**Locating a wanted minimum optical phonon frequency among crystals of space group I-42d that contain tellurium**

The aim is to identify, among 9 crystals of space group I-42d that contain tellurium, one with a minimum optical phonon frequency of 36.39 cm⁻¹ within 1.00 cm⁻¹, and to this end the candidates are calculated one at a time with PET-MAD-S 1.6 in UPET. The table below gives the volume per atom of the candidates, taken from earlier calculations.

```
candidate	volume per atom (Å³)
TlCuTe2	31.360
ScCuTe2	30.340
YCuTe2	33.069
InCuTe2	30.273
NaAlTe2	33.769
Ga2GeTe	26.407
AgInTe2	34.051
AlAgTe2	30.695
Cu2TeS	20.759
```

The choice of candidates is guided by earlier results for crystals of space group I-42d that contain tellurium, in which the minimum optical phonon frequency is mostly lower where the volume per atom is larger. For the first candidate, Ga2GeTe, the result is 63.89 cm⁻¹. The result is too high, so a candidate with a larger volume per atom is needed, and AgInTe2, at 34.051 Å³, gives 27.12 cm⁻¹. A linear estimate based on the last two results suggests a volume per atom of about 32.124 Å³. Of the remaining crystals, TlCuTe2 (31.360 Å³) lies nearest to this, and its result is 44.46 cm⁻¹. The last two results, joined by a straight line, point to a volume per atom of about 32.612 Å³. The search therefore continues with YCuTe2, whose volume per atom of 33.069 Å³ is the closest among those left, and obtains 37.39 cm⁻¹. This crystal thus meets the target of 36.39 cm⁻¹, which concludes the search.